## Selecting among crystals of space group Imm2 by minimum direct gap

Among 12 crystals of space group Imm2, the search looks for one with a minimum direct gap of 1.027 eV, within 0.200 eV. Each candidate is calculated separately with HSE06 in VASP.

Already known for every candidate is the mean atomic mass, listed here:

| candidate | mean atomic mass (u) |
|---|---|
| Mg2ZnCd2S5 | 50 |
| In2BP3 | 56 |
| Al2GaP3 | 36 |
| Zn4BeTe2Se3 | 76 |
| Al2BAs3 | 48 |
| Li2GeTe3 | 78 |
| MgSn2Pb2Se5 | 107 |
| BaSrPb2O6 | 74 |
| Al2GaN3 | 28 |
| Al2Ga3As5 | 64 |
| SrHf2PbO6 | 75 |
| Zn3Hg2Se5 | 99 |

The choice of candidate follows a trend from earlier results for crystals of space group Imm2: where the mean atomic mass is higher, the minimum direct gap is mostly smaller. For SrHf2PbO6, the first candidate, the result is 4.895 eV. Too high. The next candidate, MgSn2Pb2Se5, has a higher mean atomic mass of 107 u and gives 0.644 eV. Linear estimate from the last two results: a mean atomic mass of about 104 u. Nearest candidate left: Zn3Hg2Se5, with 99 u, giving 1.121 eV. That is within the tolerance, which ends the search with this crystal.